# Finding the strain along [0001] under uniaxial stress at which LiCrO2 (R-3m) has the uniaxial stress we want

Here is the question. At which strain along [0001] under uniaxial stress does the uniaxial stress of LiCrO2 (R-3m) reach −1.289 GPa, within 0.300 GPa? We answer it with rigid-ion Morse calculations in LAMMPS 22 Jul 2025. The catch is that runs exist for -1.6, -0.8, +0.8 and +1.6 % and for nothing in between.

The search begins at +1.6 %, which gives 2.669 GPa. Right now we are too high. From physics, more stretching needs more tensile stress. So the next run should use +0.8 %. That run gives 1.342 GPa. Use the last two points for a linear estimate. That gives about −0.79 %. The available setting nearest to it is −0.8 %, with −1.351 GPa. That is close enough to the target. The search took three runs.